### ZnO (wurtzite): determination of the isotropic strain that yields a specified pressure

The aim is to find the isotropic strain at which the pressure of ZnO (wurtzite) reaches 3.28 GPa, within 0.50 GPa. This is determined by calculations with LDA in the unnamed plane-wave code. Calculations are available only at -2.4, -1.8, -1.2 and -0.6 %.

At -2.4 %, the first calculation yielded 13.81 GPa. As the result is too high and compressing the lattice raises the pressure, the search was moved accordingly. With -1.2 %, 6.33 GPa was obtained.

From a straight line through the last two points, the target is expected at approximately -0.71 %, so the nearest available setting, -0.6 %, was used next, giving 3.03 GPa. This lies within the tolerance, and the search was completed.